# Finding the thickness of a film with (110) faces that gives CoPt (P4/mmm) a chosen net spin moment per atom

The question here is at which thickness of a film with (110) faces the net spin moment per atom of CoPt (P4/mmm) reaches 1.223 μB, within 0.006 μB. We answer it with rVV10 calculations in VASP. Before any of this, the structures had already been relaxed with PBE. The list of possible settings is short: 3.8, 5.7, 7.6 and 9.5 Å. Nothing outside that list can be run.

First we try 3.8 Å. The result is 1.268 μB. Since the first run sat at one end of the range and its value was already too high, there is only one direction left to go. So we move to 7.6 Å, which gives 1.162 μB. Now the target is bracketed by 3.8 Å and 7.6 Å. The next run is at 5.7 Å, in between, and it gives 1.225 μB. That is within the tolerance, and the search stops after three runs.

For reference, the table collects all of those runs in sequence.

| thickness (Å) | net moment per atom (μB) |
|---|---|
| 3.8 | 1.268 |
| 7.6 | 1.162 |
| 5.7 | 1.225 |